**Finding the biaxial strain in the (010) plane that gives GeSnO4 (Cmmm) a chosen minimum direct gap**

The biaxial strain in the (010) plane is adjusted until the minimum direct gap of GeSnO4 (Cmmm) lies within 0.1 eV of 2.8 eV. Each run uses HSE06 as implemented in VASP 6.6.1. The structures were not relaxed at the level used here. They were relaxed beforehand with PBE. The available runs cover the settings -3, -1.5, 0 and +1.5 %. No other setting can be run.

The search begins at +1.5 %, which gives 1.9 eV. The first run was made at an extreme setting. Its result was too low. This left only the settings on one side as candidates. The next choice was 0 %, which gave 2.4 eV. The last two runs suggest, by a linear estimate, a setting of about −1.2 %. The closest available one is −1.5 %. It gives 2.8 eV. The result meets the target of 2.8 eV within the tolerance. No further run is needed, and the search ends after three runs.